### A worked example: setting the effective hole mass of Mg5Hg3SeS7 (P3m1) through the biaxial strain in the (0001) plane

In this example we ask at which biaxial strain in the (0001) plane the effective hole mass of Mg5Hg3SeS7 (P3m1) reaches 0.488 mₑ, within 0.004 mₑ. We answer the question with calculations using r2SCAN in VASP 6.6.1. It should be kept in mind that runs are possible at -2, -1, 0, +1 and +2 % and at no other settings.

At 0 %, the calculated value is 0.464 mₑ. The result falls short of the target. With only one point, the right direction is unknown, so a second calculation follows at -1 %. It gives 0.487 mₑ. The value agrees with the target of 0.488 mₑ within the tolerance, which concludes the search after two runs.